The aim was to find which of 10 crystals that contain silver had an elastic constant C13 of 44.5 GPa, within 4.0 GPa. The elastic constant C13 was calculated with PET-OMAD-S in UPET, one candidate at a time. The following table gives the volume per atom of the candidates, as found in earlier calculations.

<table>
<tr><th>candidate</th><th>volume per atom (Å³)</th></tr>
<tr><td>TiAg (P4/nmm)</td><td>16.51</td></tr>
<tr><td>CoAgO2 (P6_3/mmc)</td><td>10.69</td></tr>
<tr><td>InAg2IN2 (I-4m2)</td><td>17.12</td></tr>
<tr><td>AgInTe2 (R-3m)</td><td>26.11</td></tr>
<tr><td>InAg3Au3Sn (P-6m2)</td><td>18.07</td></tr>
<tr><td>Rb3Ag3Bi2 (P-6m2)</td><td>34.00</td></tr>
<tr><td>Ti2CuAg (P4mm)</td><td>15.12</td></tr>
<tr><td>ZrZnAgC2 (I-4m2)</td><td>18.31</td></tr>
<tr><td>Cs2AgSbI6 (P4/mmm)</td><td>42.12</td></tr>
<tr><td>AlGaAg2Se4 (I-4)</td><td>24.18</td></tr>
</table>

In earlier results for crystals that contain silver, those with a larger volume per atom had mostly shown a lower elastic constant C13. The candidates were selected on this basis.

Calculation began with Rb3Ag3Bi2, whose elastic constant C13 came out at 9.9 GPa. This was too low, so a crystal with a smaller volume per atom came next: AlGaAg2Se4, with 24.18 Å³. It gave 50.2 GPa. The linear estimate from the last two results pointed to a volume per atom of about 25.57 Å³, and AgInTe2, whose volume per atom was 26.11 Å³, came closest of the remaining crystals. It gave 47.1 GPa. This crystal was the one sought, and no further candidates were examined.